For Na3BiO4 (Cmmm), we search for the biaxial strain in the (001) plane at which the volume per atom equals 13.066 Å³ within 0.020 Å³. All runs use PBEsol in VASP. Runs are possible at -2.4, -1.6, -0.8 and 0 %, and at no other setting.

The first run, at −2.4 %, gives 12.569 Å³.

The current result is too low. We use the fact that stretching a crystal usually gives it more volume and choose −1.6 % as the next setting. This run gives 12.730 Å³.

Through the last two results, a straight line hits the target near +0.07 %. At 0 %, the nearest setting we can use, we get 13.066 Å³.

We accept this result, since it falls within the tolerance around the target 13.066 Å³. The search ends after three runs.